Dependence of the mean nearest-neighbour distance of Hg8Te7Se (Pmm2) on the biaxial strain in the (001) plane and choice of a working point

The aim of this experiment is to find the biaxial strain in the (001) plane at which Hg8Te7Se (Pmm2) has a mean nearest-neighbour distance of 2.775 Å, with a tolerance of 0.001 Å. The runs use PBEsol in VASP 6.6.1. The possible settings for a run are limited to -2.4, -1.2, 0, +1.2 and +2.4 %, so the answer has to be found among these values.

Starting at 0 %, the result is 2.781 Å. The present result is too high, and stretching a crystal usually moves its atoms apart. This points to −2.4 % as the next setting. There the value comes out at 2.769 Å. Assuming a straight-line dependence through the last two runs, the target would be met at about −1.2 %. At −1.2 %, the nearest available setting, the result is 2.775 Å. The deviation from the target is now within the tolerance. The search therefore ends after three runs.